### Searching over the pressure for a target volume per atom in RbBr (rock salt)

We wish to determine the pressure that brings the volume per atom of RbBr (rock salt) to 37.0 Å³, to within 0.2 Å³. The calculations are made in VASP 6.6.1 with LAK. Only the settings 0, 0.5, 1 and 2 GPa are available for the calculations.

We begin at 0 GPa and obtain 40.7 Å³. The current value is too high. From physics we expect the following: pressure lowers the volume per atom. Following this, we continue with 0.5 GPa and obtain 39.6 Å³. The last two runs define a straight line, which crosses the target at approximately 1.68 GPa. At the nearest available setting, 2 GPa, we obtain 37.1 Å³. With this result the target is met within the tolerance. In total the search required three runs.

The table below lists all the runs described above, in the order in which they were carried out.

```
pressure (GPa)  volume per atom (Å³)
0                               40.7
0.5                             39.6
2                               37.1
```